The question is at which biaxial strain in the (11-20) plane the band gap of Zn3SeS2 (P3m1) comes to 1.935 eV, within 0.020 eV. It is settled by G0W0@PBEsol calculations run in VASP. Before these runs, all structures were relaxed using PBE. Calculations are available at -2.4, -1.2, 0, +1.2 and +2.4 % and at no other settings.

First run at 0 % gives 2.299 eV. The result lies above the target, so a second run at +2.4 % is needed to find the direction. It gives 1.945 eV. With 1.945 eV at +2.4 %, the search ends after two runs.